Target: a volume per atom of 11.43 Å³, within 0.80 Å³. Candidates: 12 crystals of three elements. I calculate them one by one with PET-MAD-S 1.6, in UPET 0.3.1. Known mean atomic mass for all candidates:

| candidate | mean atomic mass (u) |
|---|---|
| Al3Sb2N (Imm2) | 56.41 |
| Mg3Zn5Te8 (Pmm2) | 88.79 |
| InAuPd2 (P-3m1) | 131.16 |
| Ga3Sb2As (Cc) | 87.94 |
| Si3Ge3N8 (Cc) | 29.59 |
| WSiGe (Cmmm) | 94.85 |
| Ga2BiSb (R3m) | 117.55 |
| Zn2SeS (P6_3mc) | 60.45 |
| Sc5InN6 (C2/m) | 35.30 |
| LaZnAg (P-6m2) | 104.05 |
| YAl2N3 (Cmc2_1) | 30.82 |
| Zr4As4C (I4/mmm) | 75.18 |

Earlier results for crystals of three elements show that those with a higher mean atomic mass mostly have a larger volume per atom. I use this to choose candidates.

I start with YAl2N3. Its volume per atom comes out at 12.45 Å³. That is above the target. Next is Si3Ge3N8, with a lower mean atomic mass of 29.59 u. Result: 11.37 Å³. That is the crystal sought. I needed two runs to find it.